BaSn2PbO6 (Amm2): volume per atom against biaxial strain in the (001) plane

Which biaxial strain in the (001) plane gives BaSn2PbO6 (Amm2) a volume per atom of 14.52 Å³, to within 0.03 Å³? Calculations with PBE in GPAW 26.7.0 are used to find out. Consider only -1.6, -0.8, 0, +0.8 and +1.6 %, since runs at any other setting are not possible here.

Start with 0 %. The result is 14.38 Å³. With the value too low, the next setting is chosen on the side indicated by the fact that stretching a crystal usually gives it more volume. This is +0.8 %, and the result is 14.54 Å³. The result is within the tolerance of the target value, so no further run is needed. The search took two runs. An interpolation between the calculated points places an exact 14.52 Å³ at roughly +0.700 %.